# Searching among crystals of space group R-3m for a crystal with a chosen transverse speed of sound

This search looks among 10 crystals of space group R-3m for a transverse speed of sound of 6.48 km/s within 0.10 km/s. Each candidate is calculated in turn with PBEsol in the unnamed code.

The mean atomic mass is already known for each candidate and is listed below.

| candidate | mean atomic mass (u) |
|---|---|
| Pd5Pt3 | 139.7 |
| Zr3Mo2 | 93.1 |
| Sc3S2 | 39.8 |
| Ti2Co3Ir3 | 106.1 |
| Y3Sc4N7 | 38.9 |
| SnN3 | 40.2 |
| Ta2BP | 100.9 |
| ZrSi5N8 | 24.6 |
| MgGeN2 | 31.2 |
| Cs3K2AgSb2 | 103.5 |

Guiding the choice is a rule from earlier results for crystals of space group R-3m: as mean atomic mass rises, transverse speed of sound mostly falls. For the first candidate, Cs3K2AgSb2, the transverse speed of sound comes out at 1.38 km/s. Since the result is too low, ZrSi5N8 is chosen next for its lower mean atomic mass of 24.6 u, and it gives 6.42 km/s. This crystal is the one that was looked for, and the search ends here.